Density of Al3Pt2 (P-3m1) as a function of biaxial strain in the (0001) plane

This search determines the biaxial strain in the (0001) plane that gives Al3Pt2 (P-3m1) a density of 9.78 g/cm³ within 0.04 g/cm³. Each run is a vdW-DF-C09 calculation in SIESTA. Results can be obtained for -3, -1.5, 0, +1.5 and +3 %, and for no setting in between or beyond.

At 0 %, the first calculation gives 9.63 g/cm³.

The next run uses -1.5 % and gives 9.81 g/cm³. It was chosen because the value so far is too low and stretching a crystal usually lowers its density. The result lies close enough to the target of 9.78 g/cm³, so no further run is needed.